Among 11 crystals that contain gallium, a crystal is sought whose maximum zone-centre phonon frequency without LO shift equals 603.7 cm⁻¹, within 30.0 cm⁻¹. Each candidate is calculated in turn with MACE-MPA-0 in MACE.

Values of the mean nearest-neighbour distance, taken from earlier calculations, are shown for every candidate in the table.

```
candidate           mean nearest-neighbour distance (Å)
Li2LaGa (Heusler)                                2.9754
NaGdGa6 (P4/mmm)                                 2.9870
Al2GaBN4 (Pmm2)                                  1.8115
Sc2GaInO6 (R3)                                   2.0412
Ga5InAs3P3 (Pm)                                  2.4219
GaAgSeO (R3m)                                    2.3888
SrGaIn (Pnma)                                    3.0049
LiMgGa2 (P2/m)                                   2.8307
Al3Ga2BN6 (P3m1)                                 1.8285
ScGa3 (Cu3Au type)                               2.9177
CsGaRe2O6 (P4/mmm)                               2.0193
```

Among crystals that contain gallium, a larger mean nearest-neighbour distance has mostly gone with a lower maximum zone-centre phonon frequency without LO shift in earlier results. The choice of candidate follows this. As a starting point, LiMgGa2 is calculated, giving a maximum zone-centre phonon frequency without LO shift of 322.3 cm⁻¹. Because the last result is too low, GaAgSeO is chosen next for its smaller mean nearest-neighbour distance, 2.3888 Å. It yields 324.6 cm⁻¹. A smaller mean nearest-neighbour distance is needed after this low result, and CsGaRe2O6, at 2.0193 Å, is calculated next, giving 659.2 cm⁻¹. According to a linear estimate from the last two results, the target corresponds to a mean nearest-neighbour distance of about 2.0806 Å. The nearest remaining candidate is Sc2GaInO6, at 2.0412 Å, which yields 612.0 cm⁻¹. This crystal is therefore the one sought, and the search ends.